The question here is at which thickness of a film with (100) faces the maximum atomic spin moment of FeCoB2 (Pmn2_1) reaches 1.723 μB, within 0.010 μB. Calculations with PBEsol in Quantum ESPRESSO answer it. Since the calculations can only be done at 4.5, 6, 7.5 and 9 Å, the question really comes down to which of these settings gets closest.

Starting at 9 Å, the value is 1.936 μB.

Starting at an extreme setting has a useful consequence here: the value was too high, so every remaining candidate lies on the same side. The next run used 6 Å and returned 1.782 μB.

The direction was right and the step too small, so the next run goes further, to 4.5 Å, with the result 1.729 μB.

That meets the target: at 4.5 Å the value is 1.729 μB, close enough to 1.723 μB. It took three runs in all.

Here are the same runs again as a table, in the order they were done.

```
thickness (Å)  max. spin moment of an atom (μB)
9                                         1.936
6                                         1.782
4.5                                       1.729
```